Among 15 crystals of space group P-4m2, a crystal with a shear modulus of 45.4 GPa, within 2.0 GPa, was sought by calculating the shear modulus of one candidate after another with PBE in the unnamed plane-wave code.

The mean nearest-neighbour distance of each candidate is known from earlier calculations and is listed in the following table.

```
candidate,mean nearest-neighbour distance (Å)
Al2SbAs,2.5578
GaInAs2,2.5524
In6BiSb5,2.8839
Y2NiPtSb2,2.7938
B2PN,1.7409
SrCa3Hg2Sn2,3.3514
Ca2MgGe2Pb,3.0076
Sc2Ni3Ru3C2,2.1373
In2PN,2.3258
SiGe2Sn,2.5157
MgZn2CdTe4,2.7290
TiSiC2,1.9497
TaSiC2,1.9767
Ga2SbP,2.5158
Si3Ge,2.3865
```

For crystals of space group P-4m2, earlier calculations indicate that the shear modulus is mostly lower where the mean nearest-neighbour distance is larger. The search made use of this.

For Al2SbAs, the first crystal calculated, the shear modulus is 33.5 GPa.

Since the value falls short of the target, the next candidate is Si3Ge, whose mean nearest-neighbour distance is smaller at 2.3865 Å. Its result is 59.1 GPa.

Drawing a straight line through the last two points suggests a mean nearest-neighbour distance of roughly 2.4782 Å, and SiGe2Sn, at 2.5157 Å, is the closest candidate left. Its value is 39.1 GPa.

The search ended without a match. Taken together, the results and the rule that guided the search place the sought crystal at a mean nearest-neighbour distance between 2.3865 Å and 2.5157 Å, yet none of the remaining candidates falls within that interval. The closest value obtained was that of SiGe2Sn, at 39.1 GPa.